### Choosing the biaxial strain in the (001) plane at which In2S3 (I4_1/amd) attains a required volume per atom

At which biaxial strain in the (001) plane does the volume per atom of In2S3 (I4_1/amd) reach 22.89 Å³, to within 0.01 Å³? Calculations with LDA in VASP are used to find out. Calculations can be run only at the following settings: -1.5, -1, -0.5 and 0 %.

We begin at 0 %, which gives 23.05 Å³.

So far the result is too high. Given that stretching a crystal usually gives it more volume, the setting on the side indicated is −1 %, and it yields 22.90 Å³. This is within the tolerance of the target, and the search is complete.